To see where the band gap of Li2TaNbO6 (R-3) comes to 2.64 eV within 0.01 eV, I varied the strain along [0001] under uniaxial stress and calculated each case with PBE in VASP. The settings available to me are 0, +1.5, +3 and +4.5 %, and nothing in between.

I began with 0 %, which gave 2.79 eV. The value from my first run was too high, and that run had used the last setting available in that direction. That left one side only, so I tried +3 % and got 2.70 eV. Following a straight line through the last two results, I expected the target near +5.0 %. So I tried +4.5 %, the nearest setting, and got 2.64 eV. This is close enough to 2.64 eV, and the search ended with that run.